Search among films with (0001) faces for a given ionisation energy

Using r2SCAN in VASP 6.6.1, candidates from 11 films with (0001) faces are calculated in turn to find an ionisation energy of 10.29 eV, within 0.20 eV.

Known mean nearest-neighbour distance of the candidates, taken from earlier calculations:

```
candidate	crystal structure	film	mean nearest-neighbour distance (Å)
SiO2(0001)	P3_221	12.7 Å	1.59
GaAs(0001)	R-3m	6.7 Å	2.37
In2O3(0001)	R-3c	7.4 Å	2.07
Ge3N4(0001)	P6_3/m	4.6 Å	1.78
Sn3N4(0001)	P6_3/m	8.6 Å	2.01
B6P(0001)	R-3m	7.9 Å	1.73
LuOF(0001)	R-3m	18.6 Å	2.26
Y2O3(0001)	P-3m1	17.4 Å	2.27
Sr3CrN3(0001)	P6_3/m	5.2 Å	2.09
BeF2(0001)	P3_121	8.7 Å	1.50
Ga2O3(0001)	R-3c	11.2 Å	1.89
```

In films with (0001) faces, mean nearest-neighbour distance is a useful guide, since earlier results mostly pair a larger mean nearest-neighbour distance with a lower ionisation energy.

A first calculation for Ga2O3(0001) gives 6.98 eV.

To raise the result, the next crystal has a smaller mean nearest-neighbour distance: BeF2(0001), at 1.50 Å. Its calculation gives 10.17 eV.

Found after two runs: this crystal is within the tolerance of the target value.